The task is to find which of 15 crystals that contain aluminium has a volume per atom of 17.6 Å³, to within 0.6 Å³. The volume per atom is calculated for one candidate at a time with PET-OMat-S in UPET 0.3.1. Known values of mean atomic mass for the candidates are as follows.

```
candidate       structure  mean atomic mass (u)
Zr4AlCdC2           P-6m2                  66.0
TiNb5AlRu7           Amm2                  89.1
Al2Ga2PN3            P3m1                  33.3
AlGaIn2P4            Fmm2                  56.3
Al4Cu                Ccce                  34.3
Al5In3Bi2Sb4P2         Cm                  90.4
Nd2AlFeO6           Fm-3m                  46.7
AlInB4N6             P3m1                  22.4
LiAlS2               R-3m                  24.5
TaAl12               Im-3                  38.8
TiAl3                Cmmm                  32.2
AlGaCu2Rh2Ru2        P4mm                  79.0
AlBPN                 R3m                  20.7
Al2In2As3P           Amm2                  67.4
AlAuS2           P6_3/mmc                  72.0
```

For crystals that contain aluminium, previous results indicate that the volume per atom is mostly larger where the mean atomic mass is higher. The choice of the next candidate follows this trend.

1. We began with Al2In2As3P, which gives 25.6 Å³.
2. Being too high, this points towards a lower mean atomic mass. The candidate Al4Cu, with a mean atomic mass of 34.3 u, gives 16.9 Å³.
3. The straight line through the two latest results meets the target at a mean atomic mass of about 37.0 u. Among the remaining crystals TaAl12, with 38.8 u, is closest, and its result is 17.3 Å³.

This crystal fits the target, and the search stops here.